Looking through crystals of space group Imm2 for a given minimum direct gap

So here's the problem: of 14 crystals of space group Imm2, which one has a minimum direct gap of 1.68 eV, to within 0.07 eV? We'll compute the minimum direct gap one candidate at a time, with HSEsol in VASP. We took the structures as relaxed with PBEsol and then ran the calculations on them.

We start with the mean atomic mass, which is known for all of them.

| candidate | mean atomic mass (u) |
|---|---|
| Al3SbAs2 | 58.76 |
| Si2Ge3Sn | 65.46 |
| Al6InAs2P5 | 41.53 |
| Sc2GeTe2Se2 | 82.24 |
| Si5Ge | 35.51 |
| Cs2TiBr2Cl4 | 68.37 |
| SiSn | 73.40 |
| Al6InSb5As2 | 73.95 |
| Rb2TiBr2Cl4 | 57.82 |
| AlGa2SbAs2 | 73.01 |
| Al3Sb2As | 66.56 |
| Al2In5As6P | 79.18 |
| Al5As2P3 | 37.77 |
| Zn4CdSe4S | 72.19 |

For crystals of space group Imm2, the mean atomic mass and the minimum direct gap have mostly moved in opposite directions in earlier results: a higher mean atomic mass, a smaller minimum direct gap. That tells us where to look next.

So we try AlGa2SbAs2 first, and the minimum direct gap is 1.19 eV. Since that's too low, we look for a lower mean atomic mass. For Si2Ge3Sn the mean atomic mass is 65.46 u, and the result is 1.11 eV. The rule of thumb doesn't hold for Si2Ge3Sn: the result got further from the target, so other things matter besides the mean atomic mass. Since that's too low, we look for a lower mean atomic mass. For Rb2TiBr2Cl4 the mean atomic mass is 57.82 u, and the result is 2.71 eV. Too high. We go to a higher mean atomic mass and take Al3SbAs2, whose mean atomic mass is 58.76 u. That gives 1.67 eV. This result falls within the tolerance, which makes this crystal the one being looked for.